The question here is which of 11 crystals of space group Fmmm has a formation energy of −1.37 eV/atom, within 0.05 eV/atom. We calculate the formation energy one candidate at a time, with SevenNet-l3i5 in SevenNet 0.13.0. Earlier calculations give the mean nearest-neighbour distance of all candidates, collected in the following table.

| candidate | mean nearest-neighbour distance (Å) |
|---|---|
| HfTaSi | 2.6663 |
| TaW6 | 2.7516 |
| TiMo6 | 2.7189 |
| Al3Mo2 | 2.6639 |
| Zr2CN | 2.3235 |
| Al2Cl3F3 | 2.0170 |
| TaMo4 | 2.7090 |
| W4Mo | 2.7491 |
| In2TeS | 2.8424 |
| W3Mo2 | 2.7474 |
| Sc3InN4 | 2.2701 |

For crystals of space group Fmmm, earlier calculations suggest that mean nearest-neighbour distance and formation energy tend to rise together. The choice of the next candidate follows this trend.

The first candidate is TaMo4, and its formation energy comes out at −0.08 eV/atom. That is too high, so we move to a crystal with a smaller mean nearest-neighbour distance: Sc3InN4, at 2.2701 Å. It gives −1.37 eV/atom. That matches −1.37 eV/atom within the tolerance, so this crystal is the one, found after two runs.